Which of the 11 point defects in crystals that contain sulfur has a change in volume per atom of -1.6 %, within 0.1 %, is found by calculating candidates in turn with PET-OMat-S in UPET 0.3.1. The following table lists the distance to the site's neighbours of each candidate, known from earlier calculations.

```
candidate	crystal structure	defect	mean distance to neighbours (Å)
K2S	antifluorite	P-doped, cell of 24 atoms	3.30
Li2NbAgS4	P-42m	12.5% Br	2.82
In2CdS4	Ama2	Ge-doped, cell of 28 atoms	2.31
Al2PbS4	Cccm	Zn-doped, cell of 28 atoms	2.37
In2S3	R-3c	Te-doped, cell of 40 atoms	2.87
Cu2ZnSnS4	I-4	V-doped, cell of 32 atoms	2.27
HfS2	I4_1/amd	As-doped, cell of 24 atoms	2.69
PtSnS	P2_13	As-doped, cell of 24 atoms	2.55
Cu2GeS3	Imm2	In-doped, cell of 30 atoms	2.50
KS	P-62m	5.56% Br	3.18
AgGaS2	I-42d	Zn-doped, cell of 32 atoms	2.35
```

Earlier results for point defects in crystals that contain sulfur show that those with a larger distance to the site's neighbours mostly have a larger change in volume per atom. This guides the choice of the next candidate.

First candidate: V-doped Cu2ZnSnS4, with -2.0 %.

The value is below the target. The next candidate, Zn-doped Al2PbS4, has a larger distance to the site's neighbours of 2.37 Å and yields 0.5 %.

A straight line through the last two results puts the target at a distance to the site's neighbours of about 2.29 Å. Of the remaining candidates, Ge-doped In2CdS4 comes nearest (2.31 Å). It gives -1.6 %.

This crystal meets the target -1.6 % within the tolerance, so it is the one sought. The search ends after three runs.